This search asks which of 16 crystals that contain indium has a longitudinal speed of sound of 7.244 km/s to within 0.200 km/s. Candidates are calculated one by one with PBE, using VASP. Here are the mean nearest-neighbour distances of the candidates, from calculations done before.

| candidate | structure | mean nearest-neighbour distance (Å) |
|---|---|---|
| Y2ScInN4 | Pmmm | 2.3555 |
| ScInGe2O7 | C2 | 1.8327 |
| AlInO3 | P6_3/mmc | 1.9582 |
| AlGaIn2Sb4 | P-4m2 | 2.7535 |
| SrInN | P4_2/mmc | 2.3899 |
| AlIn3O6 | R3 | 2.0167 |
| InP | rock salt | 2.7687 |
| LiIn2Pt | Heusler | 2.8664 |
| K2InTl | F-43m | 3.5547 |
| Al4InP5 | R3m | 2.3948 |
| Al4InSb5 | R3m | 2.7074 |
| In3As2P | I-4m2 | 2.6368 |
| Sc3InN4 | Pm-3m | 2.2858 |
| GaIn3S6 | R3 | 2.5253 |
| Y2ScInN4 | C2/m | 2.3451 |
| ZnAlInS4 | R3m | 2.4074 |

The choice is guided by a trend seen in earlier results for crystals that contain indium: a larger mean nearest-neighbour distance mostly means a lower longitudinal speed of sound.

We start with Sc3InN4, which gives 8.252 km/s.

The result is above the target. Next is In3As2P, with a larger mean nearest-neighbour distance of 2.6368 Å, which gives 4.143 km/s.

A straight line through the last two points reaches the target at a mean nearest-neighbour distance near 2.3719 Å. The best match left is Y2ScInN4 (Pmmm), with a mean nearest-neighbour distance of 2.3555 Å, which gives 7.189 km/s.

This crystal is the one we were looking for.